### Finding the thickness of a film with (11-20) faces at which In2Bi (P-6m2) reaches a target mean nearest-neighbour distance

At which thickness of a film with (11-20) faces does the mean nearest-neighbour distance of In2Bi (P-6m2) reach 3.2041 Å, within 0.0020 Å? We answer this with PET-MAD-S 1.6 calculations in UPET 0.3.1. We can only run the calculation at 5.4, 8.1, 10.9 and 13.6 Å. No other settings are available.

The first setting is 13.6 Å. It gives 3.1663 Å. We started at an extreme setting. The value there is too low. This leaves settings on one side only. Next comes 10.9 Å, with a result of 3.1894 Å.

This is closer, but still short of the target. The next run is at 8.1 Å, further on. The result is 3.2035 Å. This meets the target. The search is over after three runs.